The task is to find the strain along [001] under uniaxial stress that brings the band gap of Cs2AgAuCl6 (I4/mmm) to 0.57 eV, within 0.01 eV, with optB88-vdW calculations in CP2K. All structures used here had previously been relaxed with PBEsol. No settings other than 0, +0.8, +1.6 and +2.4 % were accessible to the calculations.

At 0 %, the first run yields 0.51 eV. The value from the first run, made at an extreme setting, lies below the target. With the search thus confined to one side, +0.8 % follows and gives 0.54 eV. Drawn through the last two runs, a straight line meets the target at about +1.60 %. The next run is at +1.6 %, the nearest setting, and gives 0.58 eV. The result meets the target of 0.57 eV within the tolerance, so the search stops here.